For GaPO4 (P3_121), the biaxial strain in the (0001) plane was sought at which the in-plane stress equals 0.7 GPa to within 0.1 GPa, using the chgnet package with CHGNet 0.3.0. Calculations are available only at -2, -1, +1 and +2 %.

The first setting tested was -1 %, giving -0.3 GPa.

As the result is too low and more stretching needs more tensile stress, the search was moved accordingly. With +2 %, 0.7 GPa was obtained. This lies within the tolerance, and the search was completed.